This search looked for the share of Hf replaced by Sn that brought the volume per atom of ZrHfS4 (P2/m) to 22.939 Å³, with a tolerance of 0.020 Å³, using PET-MAD-S 1.6+D3(BJ) in UPET 0.3.1. Only the settings 0, 25, 50, 75 and 100 % were available for the runs.

The first run, at 100 %, gave 23.007 Å³. A value that was too high came from the first run, which had used the setting at the end of the range. The search therefore continued with 75 % on the only side left, and this run gave 22.944 Å³. The tolerance was met at this point, and the search ended.